### Pressure and the lattice parameter a of Ni3PdSi2 (P-3m1)

For Ni3PdSi2 (P-3m1), we look for the pressure at which the lattice parameter a equals 3.9116 Å within a tolerance of 0.0010 Å. The answer is found by running PBEsol calculations in SIESTA 5.4.2 at several settings. Calculations in this data set can be run only at 0, 1.5, 3, 4.5 and 6 GPa, and no intermediate settings are available.

A first calculation at 0 GPa returns 3.9259 Å. The result up to here was too high. Given that pressure usually shortens the lattice parameters, the appropriate next setting was 1.5 GPa, and it gave 3.9185 Å. From a straight line through the previous two points, the target should lie at about 2.9 GPa. The run at 3 GPa, the closest setting available, returns 3.9112 Å. With this the search was complete, since the result is within the tolerance.